**On the biaxial strain in the (100) plane required for a prescribed volume per atom of Ti2NbN3 (Immm)**

This study seeks the biaxial strain in the (100) plane that brings the volume per atom of Ti2NbN3 (Immm) to 10.178 Å³, within 0.020 Å³, by means of PET-MAD-S 1.6 calculations with UPET. Calculations could be carried out only at -2, -1, 0, +1 and +2 %.

An initial calculation at -2 % yields 9.703 Å³. The current value is too low. As stretching a crystal usually gives it more volume, the appropriate next setting is -1 %, for which the calculation returned 9.815 Å³. The straight line through the preceding two runs meets the target at roughly +2.2 %. At the nearest available setting, +2 %, the result is 10.178 Å³. This value lies within the tolerance, and the search therefore ends after three runs.